Density across crystals of space group Pmmn: a screening study

Which of the 10 crystals of space group Pmmn reaches a density of 2.64 g/cm³, within 0.30 g/cm³? To answer this, PBE calculations in VASP are run for one candidate at a time.

Known in advance, the mean atomic mass of the candidates is shown below.

```
candidate  mean atomic mass (u)
CaNiN2                       32
NaOs                        107
Al                           27
PbO                         112
NaAl                         25
SiB2                         17
NaC2                         16
KNaHCl                       25
ZnBe3Se                      34
ZnPbF                        97
```

The choice draws on earlier results for crystals of space group Pmmn: those with a higher mean atomic mass mostly show a higher density.

First in line is NaAl, whose density is 1.65 g/cm³.

Since the result is below the target, the next candidate has a higher mean atomic mass. The choice is ZnBe3Se (34 u), which gives 4.04 g/cm³.

Drawing a straight line through the two latest results gives a mean atomic mass of about 29 u. Among the remaining crystals, Al (27 u) is nearest, with a result of 2.72 g/cm³.

Its value matches the target of 2.64 g/cm³ within the tolerance, so the search ends here.